**Finding the biaxial strain in the (001) plane that gives NbS3 (P-1) a chosen minimum direct gap**

For NbS3 (P-1), which biaxial strain in the (001) plane gives a minimum direct gap of 1.42 eV, to within 0.01 eV? Calculations with HSE06+D3, run in VASP 6.6.1, will tell us. The set of available settings is limited to -1.6, -0.8, 0, +0.8 and +1.6 %.

A first run at 0 % yields 1.48 eV. This lies above the target, and one point alone does not tell us which way to move. At +0.8 % we obtain 1.45 eV. From a straight line through the two most recent points, the target lies near +1.60 %. At +1.6 %, the nearest available setting, the result is 1.43 eV. This result is close enough to the target, so no further runs are needed.